Among 10 crystals of space group P-6m2 that contain nickel, one with an elastic constant C13 of 54 GPa is sought, within 4 GPa. The candidates are calculated one by one with SevenNet-l3i5 in SevenNet 0.13.0. Previously calculated values of the formation energy are shown below. Each row is one candidate.

```
candidate   formation energy (eV/atom)
Ni4GeSn                          -0.20
Sr2NiCuAs2                       -0.80
AlNi4Si                          -0.53
FeNi2Pt                           0.03
Sr2NiCuSb2                       -0.69
Sr2NiCuP2                        -0.84
EuAl9NiPd                        -0.42
Ni2Pd                             0.07
Ni5Pd                             0.05
FeCo4Ni3                         -0.04
```

Among crystals of space group P-6m2 that contain nickel, a higher formation energy usually goes with a higher elastic constant C13. The search uses this to pick the next candidate.

1. The first candidate is Ni2Pd. Its elastic constant C13 comes out as 137 GPa.
2. The last result is too high. A lower formation energy should help, so Sr2NiCuSb2 (-0.69 eV/atom) is calculated. It gives 30 GPa.
3. The linear estimate for the formation energy is about -0.52 eV/atom. Of the remaining crystals, AlNi4Si is closest, at -0.53 eV/atom. The value is 116 GPa.

The search stops with no crystal found. To fit, a crystal would need a formation energy of at least -0.69 eV/atom and at most -0.53 eV/atom. This follows from the results of three runs and from the rule used to pick candidates. No remaining candidate has such a formation energy. The nearest value came from Sr2NiCuSb2, which has 30 GPa.